Find the biaxial strain in the (0001) plane for which the volume per atom of ZnHgSeS (R3m) is 26.180 Å³, to within 0.070 Å³. The volume per atom comes from PET-OMat-S calculations in UPET 0.3.1. The available settings are -1.5, 0, +1.5 and +3 %. There are no runs at any other setting.

At −1.5 %, the result is 24.717 Å³. We know that stretching a crystal usually gives it more volume. With the current value too low, that points to +1.5 %, and the run there gives 25.720 Å³. On a straight line through the last two results, the target sits at about +2.9 %. At +3 %, the nearest setting, we get 26.214 Å³. This lies within the tolerance of the target, and the search is done.

For reference, the runs just described, in the order they were carried out:

```
strain (%)  volume per atom (Å³)
−1.5                      24.717
1.5                       25.720
3                         26.214
```